### Screening crystals that contain calcium for a wanted elastic constant C11

The question is which of 17 crystals that contain calcium has an elastic constant C11 of 81 GPa, within 10 GPa. The elastic constant C11 is calculated for one candidate at a time with PBEsol in GPAW.

For each candidate we already have the formation energy from earlier calculations:

\begin{tabular}{lr}
\hline
candidate & formation energy (eV/atom) \\
\hline
Ca4GeBr4 (P-43m) & -1.421 \\
CaAlBiO (P6\_3mc) & -1.489 \\
CaTiO3 (cubic perovskite) & -3.162 \\
CaMgSi2O6 (R-3) & -2.837 \\
Ca3BiN (Pm-3m) & -1.100 \\
SrCaO2 (P-6m2) & -2.778 \\
Ca3PbO (Pm-3m) & -1.631 \\
CaMg2Bi2 (P-3m1) & -0.577 \\
CsRbCa2I6 (P4/mmm) & -1.765 \\
CaSe (rock salt) & -2.040 \\
CaSiO3 (cubic perovskite) & -2.912 \\
CaTaNO2 (P4/mmm) & -2.332 \\
CaS (rock salt) & -2.215 \\
CaYAsS (P4/mmm) & -1.852 \\
CaLiSb (P4/nmm) & -0.942 \\
CaMoSe4 (I4\_1/a) & -0.643 \\
BaCaF4 (R-3m) & -3.846 \\
\hline
\end{tabular}

For crystals that contain calcium, earlier results show that those with a higher formation energy mostly have a lower elastic constant C11. That helps decide which candidate to try next.

The first candidate is CaMgSi2O6, with an elastic constant C11 of 357 GPa. Since the result is too high, I moved to a crystal with a higher formation energy, namely CaLiSb (-0.942 eV/atom), which gives 88 GPa. This crystal matches the target within tolerance, which ends the search.